We search 13 crystals of space group C222 for a shear modulus of 63.8 GPa within 3.0 GPa. The shear modulus of each candidate is calculated separately with SevenNet-l3i5 in SevenNet 0.13.0.

Earlier calculations provide the formation energy for every candidate. The following table collects these values.

```json
[
  {"candidate": "ZrHf2TaSi8", "formation energy (eV/atom)": -0.5367},
  {"candidate": "AlIn5Sb2As4", "formation energy (eV/atom)": -0.2263},
  {"candidate": "ZrMo3Si8", "formation energy (eV/atom)": -0.4752},
  {"candidate": "NiCuSn8", "formation energy (eV/atom)": -0.0417},
  {"candidate": "NiPdSn8", "formation energy (eV/atom)": -0.1694},
  {"candidate": "Ta2NbSi6", "formation energy (eV/atom)": -0.5041},
  {"candidate": "ZrHfNb2O8", "formation energy (eV/atom)": -2.8809},
  {"candidate": "Hf2TiO6", "formation energy (eV/atom)": -3.1883},
  {"candidate": "Hf2SiGeO8", "formation energy (eV/atom)": -2.6784},
  {"candidate": "AuHgGe8", "formation energy (eV/atom)": 0.1884},
  {"candidate": "TiTa2Si4Ge2", "formation energy (eV/atom)": -0.4275},
  {"candidate": "ZrV3Si8", "formation energy (eV/atom)": -0.4622},
  {"candidate": "CoCuSn8", "formation energy (eV/atom)": -0.0381}
]
```

Earlier results for crystals of space group C222 show that those with a higher formation energy mostly have a lower shear modulus. This guides the choice among the candidates.

The first candidate is CoCuSn8, with a shear modulus of 9.8 GPa. This result is too low, so the next candidate should have a lower formation energy. It is Hf2SiGeO8, with a formation energy of -2.6784 eV/atom, and gives 62.5 GPa. The crystal therefore meets the target. No further candidates were examined.